I wanted to find the biaxial strain in the plane normal to [111] at which GaN (zinc blende) has a band gap of 1.67 eV (tolerance 0.01 eV), so I ran the unnamed code with PBE at several settings. The settings available to me are -2.5, -1.67, -0.83, -0.42, 0, +0.42, +0.83, +1.25, +1.67, +2.08 and +2.5 %, and nothing in between.

The first calculation was at 0 %. It came out at 1.54 eV. The value was below the target. Since a single run doesn't show the direction, I made a second one at +0.42 %, which gave 1.47 eV. A straight line through the last two runs reaches the target at about −0.78 %. The nearest setting I could use was −0.83 %, and it gave 1.60 eV. A linear estimate from the two latest runs gives about −1.50 %. The nearest available setting is −1.67 %, and there the result was 1.64 eV. From a linear estimate based on the last two results, the target should lie near −2.30 %. I ran the closest available setting, −2.5 %, and got 1.67 eV. Close enough to the target, so I stopped here.

I have put all of these runs in a table below, in the order they were done.

| strain (%) | band gap (eV) |
|---|---|
| 0 | 1.54 |
| 0.42 | 1.47 |
| −0.83 | 1.60 |
| −1.67 | 1.64 |
| −2.5 | 1.67 |